**Finding the biaxial strain in the (111) plane that gives TbH2 (fluorite) a chosen mean nearest-neighbour distance**

We want to find the biaxial strain in the (111) plane at which the mean nearest-neighbour distance of TbH2 (fluorite) comes to 2.2601 Å, to within 0.0010 Å, and use CHGNet 0.3.0 calculations in the chgnet package for this purpose. Runs exist for -2.25, -1.5, -0.75 and 0 % and for no other settings, so the question has to be answered on this grid.

The search begins at 0 %, where the value is 2.2668 Å. As stretching a crystal usually moves its atoms apart, and the present value is too high, the search moves towards -1.5 %. With this setting we obtain 2.2528 Å. A linear estimate based on the last two runs places the target at roughly -0.72 %. At -0.75 %, the closest setting we can use, the result is 2.2596 Å. This is within the tolerance of the target, so the search ends here.

The following table summarises the runs made, keeping the order in which they were done.

```
strain (%),mean nearest-neighbour distance (Å)
0,2.2668
-1.5,2.2528
-0.75,2.2596
```